### Finding the biaxial strain in the (111) plane that gives BP (zinc blende) a chosen mean nearest-neighbour distance

For BP (zinc blende), we want the biaxial strain in the (111) plane that gives a mean nearest-neighbour distance of 1.9214 Å within 0.0030 Å. Calculations with PBEsol in VASP settle this. Only the settings -3.6, -2.4, -1.2 and 0 % are available for runs.

The first run, at 0 %, gives 1.9577 Å. The value so far is too high. Since stretching a crystal usually moves its atoms apart, the next run uses -2.4 %, which gives 1.9225 Å. The result lies within the tolerance, and the search is done after two runs.